### Tuning the strain normal to the plane of CoNiSb6 (C2/m) through the biaxial strain in the (001) plane

To find the biaxial strain in the (001) plane that gives CoNiSb6 (C2/m) a strain normal to the plane of -0.65 % (within 0.10 %), I ran UPET with PET-OMat-S at several settings. We can only run it at -2, -1, +1 and +2 %.

I started at -1 %. That gave 0.74 %.

We are too high at this point. It is known that a crystal that is stretched in a plane usually gets thinner across it. That points to +1 %, which gives -0.70 %. This lies within the tolerance of the target. The search took two runs.